Using PBEsol in VASP 6.6.1, we look for the strain along [010] under uniaxial stress that brings the mean nearest-neighbour distance of ScCo3Rh3P4 (Pm) to 2.285 Å, with a tolerance of 0.001 Å. The available settings are limited to -3.6, -2.4, -1.2 and 0 %.

The first calculation is done at 0 %. It comes out at 2.266 Å. The first run already used a setting at one end of the range, and its result came out too low. That leaves only the settings on one side, so the next run uses -2.4 %, which gives 2.279 Å. The last two runs, joined by a straight line, put the target at roughly -3.5 %. At -3.6 %, the closest setting to that, the result is 2.285 Å. That is within the tolerance, so the search ends here.